**A search by formation energy among crystals that contain hafnium**

Which of 16 crystals that contain hafnium has a formation energy of -1.7483 eV/atom, within 0.1000 eV/atom? We calculate the formation energy with MACE-MPA-0 in MACE, one candidate at a time. For each candidate, the mean nearest-neighbour distance is already known from earlier calculations:

```
candidate,structure,mean nearest-neighbour distance (Å)
HfTiC2,P4/mmm,2.257
Mg4HfTiO8,C2/m,2.007
KHf2BiS6,P4/mmm,2.669
Zr2HfPb3Se9,P3m1,2.708
Hf5P4C,R-3m,2.514
HfHgO3,R32,2.103
ZrHfTa2O8,Pm,2.061
Hf3VN4,Cmmm,2.227
Hf2TiN3,I4/mmm,2.192
Ba4HfTi2SnO12,I4/mmm,2.198
HfSiO4,Pmc2_1,1.760
ZrHfTi2O8,I-4,1.910
Hf2Pt3Ir3B2,P4mm,2.229
HfTiN2,P3m1,2.186
ZrHfGe2O8,Amm2,1.946
NaLaHf2O6,Fm-3m,2.221
```

Earlier results for crystals that contain hafnium guide the search. In these crystals, the formation energy is mostly higher when the mean nearest-neighbour distance is larger. The first candidate, ZrHfTi2O8, gives -3.3870 eV/atom. Since the value is too low, we choose HfTiC2, with a larger mean nearest-neighbour distance of 2.257 Å. The calculation gives -0.8902 eV/atom. A straight line through the last two results puts the target at a mean nearest-neighbour distance of about 2.138 Å. Among the crystals left, HfHgO3 comes nearest with 2.103 Å, and it gives -2.3050 eV/atom. A linear estimate gives a mean nearest-neighbour distance of about 2.164 Å. HfTiN2 comes nearest among the remaining candidates, with 2.186 Å, and its result is -1.7874 eV/atom. With -1.7874 eV/atom, HfTiN2 meets the target of -1.7483 eV/atom, and the search ends after four runs.